For Ti (P6/mmm), the aim is a shortest interatomic distance of 2.732 Å, within 0.002 Å, and the quantity to be varied is the biaxial strain in the plane normal to [001]. The calculations were carried out at the r2SCAN level in the unnamed plane-wave code. Calculations are, however, available only at -0.94, 0, +3.32, +3.52 and +4.21 %, so the answer must be drawn from these settings alone.

We begin at 0 %, which gives 2.637 Å. It is known that stretching a crystal usually moves its atoms apart. As the result obtained so far is too low, the search moves accordingly to +3.32 %, where the value is 2.725 Å. On a linear estimate, the target should be met at approximately +3.58 %. The closest setting on offer is +3.52 %, and there the result is 2.731 Å. As this is within the tolerance of the target, the search is complete, having required three runs in all.